### On the strain along [001] under uniaxial stress required for a specified minimum direct gap in InAlSb2 (P-4m2)

This section seeks the strain along [001] under uniaxial stress for which InAlSb2 (P-4m2) attains a minimum direct gap of 0.812 eV, allowing a deviation of 0.005 eV. The minimum direct gap is calculated with SCAN using VASP. The calculations were performed on crystal structures that had first been relaxed with LDA. Runs were possible at -0.75, 0, +0.75 and +1.5 % only, and the discussion below is confined to these settings.

The first calculation, at −0.75 %, gives 0.880 eV. The value obtained at the extreme setting used first is too high. This leaves only the settings on one side to be examined, beginning with 0 %, for which the calculation gives 0.848 eV. Drawing a straight line through the two most recent results, the target would be met at approximately +0.84 %. The calculation is therefore made at +0.75 %, the nearest available setting, and gives 0.814 eV. As this value is within the tolerance of the target, the search is concluded, having required three runs in total.